To find the share of Zn replaced by Mg at which Zn3CdO4 (Pm) has an effective hole mass of 0.59 mₑ (within 0.04 mₑ), I ran a series of PBEsol calculations in SIESTA 5.4.2. It should be said that the calculations are restricted to 0, 33.3, 66.7 and 100 %.

At 100 %, the calculation gives 1.13 mₑ.

Since the starting point was an extreme setting and the result was too high, the search can only move in one direction. The next candidate is 66.7 %, and it yields 1.00 mₑ.

That moved toward the target without reaching it. Continuing in the same direction to 33.3 % gave 0.57 mₑ.

This agrees with 0.59 mₑ within the tolerance, so no further runs are needed.

By interpolating the calculated results, the setting for exactly 0.59 mₑ comes out at approximately 34.9 %.